**Finding an entropy at 298 K match among crystals that contain barium**

Goal: among 10 crystals that contain barium, find one with an entropy at 298 K of 42.9 J/(K·mol of atoms), within 0.9 J/(K·mol of atoms). Entropy at 298 K is calculated one candidate at a time with PBEsol in Quantum ESPRESSO 7.5. Volume per atom of the candidates, from earlier calculations:

```
candidate  structure  volume per atom (Å³)
BaMg2As2       P-3m1                 26.48
Ba2Si           Pnma                 36.38
BaSe3        P-42_1m                 27.04
BaSrLi2P2       Imm2                 23.19
BaSr2Hg3       P-3m1                 31.52
BaCd       CsCl type                 35.77
BaZn2Si2      I4/mmm                 19.74
BaZn            R-3m                 31.69
BaAgAs         P-6m2                 27.00
BaSrBrN         P2/m                 26.34
```

Guide for the selection: in earlier results for crystals that contain barium, volumes per atom and entropies at 298 K mostly rise together. Starting point BaCd, result 56.5 J/(K·mol of atoms). The result is above target, so BaSe3, with a smaller volume per atom of 27.04 Å³, is next. It gives 43.3 J/(K·mol of atoms). BaSe3 gives 43.3 J/(K·mol of atoms). Target met after two runs.